# Finding the biaxial strain in the (110) plane at which TiN (rock salt) reaches a target volume per atom

The question is at which biaxial strain in the (110) plane the volume per atom of TiN (rock salt) reaches 9.413 Å³, within 0.020 Å³. We answer it with PET-OMAD-S calculations in UPET. The settings we can actually compute are 0, +1, +2 and +3 %, and no others.

The first calculation is at 0 %, and it gives 9.281 Å³.

The current value is too low, and stretching a crystal usually gives it more volume. So the next run uses +2 %. The result is 9.522 Å³.

A linear estimate through the last two runs points to about +1.1 %. We run the nearest setting, +1 %, and obtain 9.401 Å³.

That lands within the tolerance around the target 9.413 Å³, and we stop.